What share of Sb replaced by As gives Al5InSb6 (Pm) the volume per atom we are after

The aim here is to find the share of Sb replaced by As at which Al5InSb6 (Pm) has a volume per atom of 23.502 Å³, give or take 0.300 Å³, using calculations with r2SCAN in VASP 6.6.1. The choice is limited, as the calculations can be carried out only at 0, 16.7, 66.7, 83.3 and 100 %.

Starting at 0 %, we obtain 30.406 Å³.

The search began at an extreme setting, and the result came out too high. That leaves settings on one side only. Trying 66.7 % next gives 25.861 Å³.

The last step went the right way but not far enough, so the next run is at 100 %, further on. It gives 23.702 Å³.

That is within the tolerance, so the search stops here.